The task is to tune the share of Ga replaced by B for GaN (zinc blende) until its density is 4.571 g/cm³, give or take 0.100 g/cm³. Each run is a PBEsol+D3 calculation in SIESTA. Runs are possible only at 0, 25, 50, 75 and 100 %.

At 0 %, the first run gives 6.126 g/cm³. The first run used the setting at one end of the range, and its value came out too high. Only settings on one side remain, so 50 % is next. It gives 5.373 g/cm³. Not far enough yet. The next run goes on to 75 %. It gives 4.596 g/cm³. That is close enough to 4.571 g/cm³. We stop here.

The table lists all runs described above, in the order they were made.

\begin{tabular}{lr}
\hline
share replaced (\%) & density (g/cm³) \\
\hline
0 & 6.126 \\
50 & 5.373 \\
75 & 4.596 \\
\hline
\end{tabular}